The aim is to find which of 10 point defects in crystals that contain silicon has a maximum gap near the Fermi level of 0.8 eV, within 0.1 eV. The maximum gap near the Fermi level is calculated for one candidate at a time, with PBE in Quantum ESPRESSO.

Earlier calculations provide the distance to the site's neighbours of the candidates. The following table summarises them.

\begin{tabular}{lrrr}
\hline
candidate & crystal structure & defect & mean distance to neighbours (Å) \\
\hline
Si3GeO8 & Cmmm & B-doped, cell of 24 atoms & 1.95 \\
SiC & zinc blende & 12.5\% N & 1.93 \\
SiGeO4 & I-4 & Ga-doped, cell of 30 atoms & 1.84 \\
HfSiC2 & Cm & 10\% Sc & 2.16 \\
CdSiO3 & R32 & Li-doped, cell of 40 atoms & 1.90 \\
Si3Ge3N8 & P-6 & 6.25\% O & 1.95 \\
SiO2 & I-42d & Ge-doped, cell of 24 atoms & 1.75 \\
Si3N4 & P31c & Ge-doped, cell of 28 atoms & 1.84 \\
TiSiO4 & C2 & 12.5\% F & 1.77 \\
SiGe5N8 & Pm & C-doped, cell of 28 atoms & 1.90 \\
\hline
\end{tabular}

Among point defects in crystals that contain silicon, a larger distance to the site's neighbours mostly goes with a smaller maximum gap near the Fermi level, as earlier results show. The search uses this to choose the next candidate.

The search starts with C-doped SiGe5N8, which gives 1.3 eV. Since the result lies above the target, a crystal with a larger distance to the site's neighbours is taken next: B-doped Si3GeO8, at 1.95 Å, which gives 3.5 eV. The result for B-doped Si3GeO8 runs against the expected trend. Thus the distance to the site's neighbours is not the only factor. Since the result is too high, HfSiC2 with 10% Sc is chosen next for its larger distance to the site's neighbours of 2.16 Å. It yields 0.8 eV. HfSiC2 with 10% Sc meets the target of 0.8 eV with 0.8 eV. The search ends after three runs.